The task: find the biaxial strain in the (0001) plane at which Al4GaSbAs4 (R3m) has a mean nearest-neighbour distance of 2.483 Å, within 0.001 Å. We use PBE in VASP 6.6.1 for each run. Only a fixed set of settings can be run: -2.4, -1.6, -0.8 and 0 %.

Our first setting is −1.6 %. It gives 2.493 Å. The last value was too high. Since stretching a crystal usually moves its atoms apart, the right move is toward −2.4 %. The result there is 2.483 Å. This is close enough to the target of 2.483 Å, and we stop after two runs.